We want to find the share of Ni replaced by Ag at which MgNiSb (half-Heusler) has a mean nearest-neighbour distance of 2.603 Å, within 0.010 Å. The runs are done with PBEsol in VASP. Keep in mind that calculations are available only at 0, 25, 50, 75 and 100 %, so the answer has to be one of these settings.

The first run, at 100 %, gives 2.801 Å.

Result of the first run, at an extreme setting: too high. Settings on one side are therefore excluded, and 75 % is run next. It gives 2.675 Å.

A linear estimate from the last two points puts the target near 61 %. We take the closest setting, 50 %, and obtain 2.649 Å.

The linear estimate through the last two runs is about 6 %. At 0 %, the nearest setting available, the result is 2.603 Å.

That is close enough to the target of 2.603 Å, and the search ends after four runs.